## Finding a crystal with a chosen Young's modulus among crystals that contain carbon

I look for a Young's modulus of 458 GPa, within 10 GPa, among 10 crystals that contain carbon. Each candidate is calculated separately with PBEsol in the unnamed plane-wave code. From previous calculations, the candidates have the following formation energies:

| candidate | formation energy (eV/atom) |
|---|---|
| Zr2NbC2N (P-3m1) | -1.210 |
| TiSi5C6 (P3m1) | -0.204 |
| SrB2C2 (I4/mcm) | -0.307 |
| Zr2Ta2CN (P3m1) | -0.896 |
| Nb4MoCN4 (P3m1) | -0.981 |
| YTaC2 (R-3m) | -0.575 |
| Ge7C (Pmn2_1) | 0.329 |
| TaNbC2 (P-3m1) | -0.275 |
| HfTaMoC3 (Imm2) | -0.555 |
| NbWC (P3m1) | -0.355 |

My choice follows earlier results for crystals that contain carbon, in which the Young's modulus is mostly lower where the formation energy is higher.

Starting with NbWC: 402 GPa.

Too low a result was obtained, and the next candidate, YTaC2, was picked for its lower formation energy of -0.575 eV/atom. Its result is 392 GPa.

Against expectation, YTaC2 ends up further from the target. Other things besides the formation energy matter. I carry on. Since the value is below the target, the search moves to a lower formation energy. Zr2Ta2CN, at -0.896 eV/atom, yields 177 GPa.

The result for Zr2Ta2CN moved away from the target, against the rule of thumb. So the formation energy is not all that counts. I continue. As the result was below the target, the next candidate needed a lower formation energy. Zr2NbC2N, with -1.210 eV/atom, gave 457 GPa.

This crystal fits, which ends the search.